## A wanted minimum direct gap among crystals that contain platinum: work so far

Among 11 crystals that contain platinum, I am looking for one with a minimum direct gap of 2.41 eV, within 0.08 eV. I calculate the minimum direct gap one candidate at a time with r2SCAN in VASP. The crystal structures used here had already been relaxed with PBE before I ran these calculations. Here is the mean atomic mass of every candidate, known in advance.

```json
[
  {"candidate": "Rb2PtS2 (Immm)", "mean atomic mass (u)": 86.03},
  {"candidate": "Na2PtO3 (Fddd)", "mean atomic mass (u)": 48.18},
  {"candidate": "K2PtF6 (P-3m1)", "mean atomic mass (u)": 43.03},
  {"candidate": "ZnCdPt2F12 (P-1)", "mean atomic mass (u)": 49.75},
  {"candidate": "Ti3NiPt2Ge3 (I-4m2)", "mean atomic mass (u)": 90.04},
  {"candidate": "Li2Pt4BiAsO8 (P4mm)", "mean atomic mass (u)": 75.38},
  {"candidate": "CaZnPt2F12 (P-1)", "mean atomic mass (u)": 45.22},
  {"candidate": "Cs2Pt (P6_3/mmc)", "mean atomic mass (u)": 153.63},
  {"candidate": "CaPtF6 (R-3)", "mean atomic mass (u)": 43.64},
  {"candidate": "ZnPtF6 (R-3)", "mean atomic mass (u)": 46.81},
  {"candidate": "PtSnSe4 (Imma)", "mean atomic mass (u)": 104.95}
]
```

I used a trend from earlier results for crystals that contain platinum. Those with a higher mean atomic mass mostly have a smaller minimum direct gap. First I calculated Cs2Pt, and the minimum direct gap is 2.01 eV. Since the result is too low, I moved to PtSnSe4, whose mean atomic mass is lower at 104.95 u. The result is 0.65 eV. The result for PtSnSe4 moved away from the target, against the rule of thumb, so the mean atomic mass is not all that counts. I continue the search. Since the result is too low, I moved to K2PtF6, whose mean atomic mass is lower at 43.03 u. The result is 2.98 eV. From a linear estimate over the last two runs, the mean atomic mass should be about 58.18 u. The closest remaining candidate is ZnCdPt2F12 at 49.75 u, which gives 2.49 eV. I therefore ended the search here, since this is the crystal I set out to find.